The question addressed here was at which thickness of a film with (10-10) faces the surface energy of InN (wurtzite) would equal 1.571 J/m² to within 0.001 J/m². It was answered with MACE-MPA-0+D3(BJ) calculations in MACE. The grid of settings comprised 6.1, 9.2, 12.3 and 15.3 Å only.

The first run, at 6.1 Å, gave 1.487 J/m². Since the result from the extreme setting used first was too low, all remaining candidates lay on one side of it. The run with 9.2 Å followed and yielded 1.558 J/m². The target had not yet been reached, although the last step went the right way, so the next run was made at 12.3 Å, with the result 1.569 J/m². The value had moved towards the target without reaching it, so the search continued in the same direction at 15.3 Å, giving 1.571 J/m². With this result inside the tolerance, the search ended.